Which number of layers gives PbO (P4/nmm) a band gap of 1.901 eV, within 0.050 eV? Runs with rVV10 in the unnamed code are used to find it. Runs are available only at 1, 2, 3 and 4 layers.

At 4 layers, the first run gives 1.414 eV.

The starting setting was the most extreme one available. Its value fell short of the target. Settings on the far side do not exist, so the search moved the other way. With 2 layers, the value is 1.900 eV.

This is within the tolerance of the target, so the search stops.